### Worked exercise: searching films that contain magnesium for a given electron affinity

The task is to find, among 9 films that contain magnesium, a crystal with an electron affinity of 3.15 eV, within 0.07 eV. The electron affinity is computed for one candidate after another, using PBEsol+D3(BJ) in GPAW 26.7.0. Before these calculations, all structures had been relaxed with r2SCAN.

The table lists the band gap of each candidate. These values come from earlier calculations.

```
candidate,crystal structure,film,band gap (eV)
NaMgF3(001),Pnma,5.3 Å,5.72
MgHg2S3(11-20),P3m1,8.2 Å,1.34
MgHg2Te2S(11-20),P3m1,6.7 Å,1.11
MgZnSe2(10-10),R-3m,7.7 Å,0.48
MgTe(110),rock salt,12.5 Å,0.59
Mg2Ge(111),antifluorite,7.4 Å,0.65
Mg2Zn4Te3S3(010),Cm,12.4 Å,1.72
MgZnO2(001),I4_1/amd,10.6 Å,1.41
MgBeSe2(11-20),P3m1,9.7 Å,2.86
```

For films that contain magnesium, earlier results link the band gap to the electron affinity. A larger band gap mostly comes with a smaller electron affinity. The search follows this trend.

1. We start with MgBeSe2(11-20). The calculation gives 2.96 eV.
2. The last result lies below the target. We pick MgZnO2(001), since its band gap of 1.41 eV is smaller. Its result is 3.10 eV.

The value matches the target within the tolerance. This crystal is the one sought, found after two runs.